For InCuO2 (P4mm) we set out to find the pressure at which its density of states near the Fermi level reaches 0.257 states/eV per atom, within 0.002 states/eV per atom, by calculation with PBE in FLEUR. Our runs are restricted to 0, 4, 8, 12 and 16 GPa, which means any answer must come from among these points.

The first run, at 12 GPa, gave 0.262 states/eV per atom. The result lay too high. To learn which way to move, we ran a second calculation at 4 GPa, giving 0.296 states/eV per atom.

The direction turned out to be wrong, so the following run went the other way, to 16 GPa, where we found 0.256 states/eV per atom. The result matches the target of 0.257 states/eV per atom within the tolerance, and with three runs made the search was finished.